**Step by step: screening crystals that contain antimony for their elastic constant C13**

Here we search 9 crystals that contain antimony for one with an elastic constant C13 of 21.3 GPa, with a tolerance of 0.7 GPa. Each step is an HSE06 calculation in the unnamed plane-wave code for a single candidate.

Here is the formation energy for each candidate, as found in earlier calculations.

```
candidate           formation energy (eV/atom)
BaSr3Sb2O (I4mm)                        −1.725
GaB2SbAs2 (P3m1)                         0.052
InSb2BrO4 (P4/mmm)                      −1.279
BaSr2CaSb2O (I4mm)                      −1.689
GaIn3Sb2P2 (R3m)                        −0.254
Sr2NiCuSb2 (P-6m2)                      −0.781
BaCa3Sb2O (I4mm)                        −1.755
Al2GaSbAs2 (P3m1)                       −0.431
Ba2AgSbO6 (I4/m)                        −1.671
```

Earlier results tell us something helpful about crystals that contain antimony: those with a higher formation energy mostly have a higher elastic constant C13. We let this guide the search.

1. Starting with GaIn3Sb2P2, we get an elastic constant C13 of 30.1 GPa.
2. We are above the target, so we go to Sr2NiCuSb2, whose formation energy of −0.781 eV/atom is lower. This gives 24.8 GPa.
3. From a linear estimate through the last two points, the target lay near a formation energy of −1.129 eV/atom. The nearest candidate left was InSb2BrO4, with −1.279 eV/atom. Its result was 35.3 GPa.
4. With InSb2BrO4, the search moved away from the target despite the rule of thumb. The formation energy does not decide everything, and we continue. To bring the value down toward the target, we try BaSr3Sb2O, with a lower formation energy of −1.725 eV/atom. The result is 21.3 GPa.

We are now close enough to the target of 21.3 GPa, and this crystal is the one we wanted.